Selecting from sheets that contain gallium by ionisation energy

Among 10 sheets that contain gallium, one with an ionisation energy of 6.83 eV, within 0.04 eV, is sought. The ionisation energy is obtained with PBE+D3(BJ) in GPAW 26.7.0, one candidate per run. Earlier calculations give the band gap for every candidate, as shown in the following table.

```
candidate                      form  band gap (eV)
Ga3TeSe2                   2 layers           1.24
GaInSeS     turned 180°, Se over Ga           1.21
Ta2GaBiSe8             single layer           0.42
Ga2Te2ICl                  4 layers           1.50
Li3AlGa2S6                 2 layers           2.32
Ga3SeS2                    3 layers           1.54
Ga5In3Se8              single layer           1.76
GaTe        turned 180°, Te over Ga           0.83
AlGaIn2Se6             single layer           1.17
Ga5InTe6               single layer           1.38
```

To steer the search, the trend from earlier results for sheets that contain gallium is used. Where the band gap is larger, the ionisation energy is mostly higher as well.

The first calculation, for Ta2GaBiSe8, yields an ionisation energy of 5.60 eV. To bring the value up, Ga3SeS2 is calculated next, with a larger band gap of 1.54 eV. It yields 5.59 eV. The rule of thumb fails for Ga3SeS2, whose result lies further from the target. The band gap is thus not decisive on its own, and further candidates are calculated. To bring the value up, Li3AlGa2S6 is calculated next, with a larger band gap of 2.32 eV. It yields 6.81 eV. The result matches the target of 6.83 eV within the tolerance, so this crystal is the one sought.